The goal is to find the biaxial strain in the (001) plane at which the in-plane stress of SiGeSn2 (P-4m2) comes to −0.5 GPa, give or take 0.1 GPa. The tool for this is r2SCAN+rVV10, run in VASP. Runs were possible at a fixed set of values, namely -1, -0.5, +0.5 and +1 %.

A first run at +1 % returns 1.0 GPa. The result is too high. Basic physics says that more stretching needs more tensile stress. This makes +0.5 % the sensible next setting. It returns 0.5 GPa. A linear estimate from the last two runs puts the target near −0.50 %. We run at −0.5 %, the nearest setting. The result is −0.5 GPa. That is within the tolerance, so the search ends here.